# The share of Mn replaced by V that gives Mn2AlB2 (Cmmm) a chosen volume per atom

The question here is at which share of Mn replaced by V the volume per atom of Mn2AlB2 (Cmmm) reaches 9.7 Å³, within 0.1 Å³. It is answered with PBEsol calculations in VASP. For this question the available runs cover 0, 25, 50, 75 and 100 % only.

The opening run is made at 25 % and comes out at 9.1 Å³. That falls short of the target, but one run alone does not reveal the direction to take. A second run at 50 % yields 9.4 Å³. A straight line through the last two runs reaches the target at about 75 %. The nearest available setting is 75 %, which gives 9.7 Å³. With this the result falls inside the tolerance, so no further runs are needed.